The question here is at which biaxial strain in the (0001) plane the band gap of ScAgSe2 (P-3m1) reaches 0.45 eV, within 0.01 eV. I answer it with calculations using PBEsol in VASP 6.6.1. The calculations can be set up at -0.75, 0, +0.75 and +1.5 %, and at no other settings.

First run: at 0 %, the value is 0.39 eV. Too low so far. Since a single run gives no direction, a second one follows at +1.5 %, with 0.51 eV. The straight line through the two latest points crosses the target at roughly +0.75 %. At +0.75 %, the nearest setting, the value is 0.45 eV. This meets the target of 0.45 eV within the tolerance, which ends the search.